Here the goal is a mean nearest-neighbour distance of 2.4038 Å for Ga4As3P (P3m1), within 0.0030 Å, and the setting to vary is pressure. All runs use PBE in CP2K. Keep in mind that calculations could only be done for 0, 1.5, 3, 4.5 and 6 GPa.

I began at 0 GPa and got 2.4537 Å. So far the result is too high, and pressure usually brings the atoms closer together. That points to 1.5 GPa, and running it gave 2.4359 Å. The last two results, joined by a straight line, hit the target at roughly 4.2 GPa. So next is 4.5 GPa, giving 2.4043 Å. That matches 2.4038 Å within tolerance, so the search is done.